On the choice of pressure that gives SiO2 (rutile) a desired lattice parameter c

We ask what pressure brings the lattice parameter c of SiO2 (rutile) to 2.6792 Å, allowing a deviation of 0.0007 Å. The answer is sought through calculations with PBEsol in Quantum ESPRESSO. The search is confined to the settings 0, 2, 4 and 8 GPa, since these are the only ones at which a run can be made.

The first run, at 4 GPa, gives 2.6723 Å.

It is known that pressure usually shortens the lattice parameters. With the current value too low, this fixes the side on which the search must continue, and the run with 0 GPa returned 2.6794 Å.

With this value inside the tolerance, the search comes to an end.

The setting that gives exactly 2.6792 Å lies, by interpolation between the runs, at about 0.11 GPa.